To identify which of 8 crystals of space group Cm that contain oxygen has an effective hole mass of 2.3 mₑ within 0.1 mₑ, we calculate the candidates one at a time with r2SCAN in the unnamed plane-wave code. The structures come from a prior relaxation with PBEsol.

For each candidate, the minimum direct gap is known from earlier calculations and appears in the table below.

```
candidate   minimum direct gap (eV)
GaInO3                         1.93
ZnSn5O6                        1.15
LaScTa2O8                      4.27
LuScTa2O8                      4.26
AlGaIn2O6                      2.20
Mg5ZnO6                        3.59
AlGa2InO6                      3.00
Zn4Cd3SnO8                     1.50
```

For crystals of space group Cm that contain oxygen, earlier results link a larger minimum direct gap to a larger effective hole mass in most cases, which directs the search.

The search begins with Mg5ZnO6, which yields 2.5 mₑ. To bring the value down, we select AlGa2InO6, whose minimum direct gap of 3.00 eV is smaller, and obtain 2.8 mₑ. The calculation for AlGa2InO6 runs against the rule of thumb and moves away from the target, so factors besides minimum direct gap play a role. We continue. Being above the target, this points to a crystal with a smaller minimum direct gap, and AlGaIn2O6, at 2.20 eV, yields 2.3 mₑ. This crystal therefore matches the target of 2.3 mₑ, and the search stops after three runs.